Question: at which biaxial strain in the (001) plane does the volume per atom of AlRu (CsCl type) reach 13.61 Å³, within 0.03 Å³? Answered by calculations with r2SCAN in VASP. Available settings for the runs: -2.4, -1.2, 0, +1.2 and +2.4 %. No other values can be run.

The first calculation, at -1.2 %, yields 13.08 Å³. The value is too low. Stretching a crystal usually gives it more volume, so the search moves to 0 %, which gives 13.26 Å³. The last two runs, joined by a straight line, put the target near +2.3 %. At +2.4 %, the nearest setting, the result is 13.62 Å³. The target was 13.61 Å³, and this result is within tolerance. Done.

Below is a list of each run from first to last.

```
strain (%)  volume per atom (Å³)
-1.2                       13.08
0                          13.26
2.4                        13.62
```